The target is a lattice parameter c of 5.137 Å for Sr2Ti2Se3O3 (Cmmm), within 0.007 Å. The setting to vary is the pressure. Each run uses PBE in VASP. Runs are possible only at 0, 1.5, 3, 4.5 and 6 GPa.

We begin at 0 GPa and get 5.215 Å. The result is too high. Recall that pressure usually shortens the lattice parameters. We therefore try 3 GPa and get 5.136 Å. This is within the tolerance. The search ends.